Using PBEsol in Quantum ESPRESSO, candidates among 13 films that contain gold are calculated one by one until one has an electron affinity within 0.100 eV of 3.297 eV. Earlier calculations give the following values of mean nearest-neighbour distance for the candidates.

```json
[
  {"candidate": "AuBiO3(010)", "crystal structure": "Ama2", "film": "19.8 Å", "mean nearest-neighbour distance (Å)": 2.0447},
  {"candidate": "In2CuAuO4(010)", "crystal structure": "C2/m", "film": "8.3 Å", "mean nearest-neighbour distance (Å)": 1.9737},
  {"candidate": "YAuPb(110)", "crystal structure": "half-Heusler", "film": "4.8 Å", "mean nearest-neighbour distance (Å)": 2.8135},
  {"candidate": "RbAuO2(100)", "crystal structure": "Cmcm", "film": "7.1 Å", "mean nearest-neighbour distance (Å)": 2.1767},
  {"candidate": "InAuCl2(001)", "crystal structure": "–", "film": "9 Å, Au at the surface", "mean nearest-neighbour distance (Å)": 2.4173},
  {"candidate": "Ca2AuN(110)", "crystal structure": "Cmcm", "film": "6.8 Å", "mean nearest-neighbour distance (Å)": 2.3811},
  {"candidate": "Cu3AuO2(0001)", "crystal structure": "R-3m", "film": "8.7 Å", "mean nearest-neighbour distance (Å)": 1.8814},
  {"candidate": "GaAuO3(010)", "crystal structure": "Cc", "film": "6.3 Å", "mean nearest-neighbour distance (Å)": 1.8826},
  {"candidate": "RbAuTe(001)", "crystal structure": "Pmma", "film": "7.2 Å", "mean nearest-neighbour distance (Å)": 2.9523},
  {"candidate": "ScAuO2(10-10)", "crystal structure": "P6_3/mmc", "film": "11.2 Å", "mean nearest-neighbour distance (Å)": 2.0268},
  {"candidate": "InAuTe2(11-20)", "crystal structure": "R3m", "film": "9.1 Å", "mean nearest-neighbour distance (Å)": 2.7166},
  {"candidate": "RbAuO(110)", "crystal structure": "I4/mmm", "film": "20.9 Å", "mean nearest-neighbour distance (Å)": 2.2828},
  {"candidate": "Au2O3(010)", "crystal structure": "Fdd2", "film": "9.6 Å", "mean nearest-neighbour distance (Å)": 1.9735}
]
```

Guide for the choice: in earlier results for films that contain gold, the electron affinity is mostly smaller where the mean nearest-neighbour distance is larger. The search begins with Cu3AuO2(0001), which gives 5.053 eV. Too high. Next is Ca2AuN(110), chosen for its larger mean nearest-neighbour distance of 2.3811 Å, and it gives 2.466 eV. From the last two results, a linear estimate points to a mean nearest-neighbour distance of about 2.2206 Å. Of the remaining crystals, RbAuO2(100), at 2.1767 Å, is nearest. It gives 2.942 eV. Next comes ScAuO2(10-10), whose mean nearest-neighbour distance of 2.0268 Å is nearest to 2.0243 Å, where a straight line through the last two results reaches the target. It gives 3.332 eV. The search therefore ends here, after four runs, with the crystal that reaches 3.297 eV.